The aim is to find the biaxial strain in the (010) plane at which Mo2Se3S (Imm2) attains a band gap of 0.641 eV (tolerance 0.020 eV). Calculations with rev-vdW-DF2 in VASP 6.6.1 are used to answer this. Results can be obtained at -1, 0, +1 and +2 %. Intermediate or additional settings are not available.

A first calculation is made at 0 %, with the result 0.757 eV.

This is too high. As a single run does not show which direction to take, a second run is made at +1 %. It gives 0.654 eV. With this result inside the tolerance, the search stops.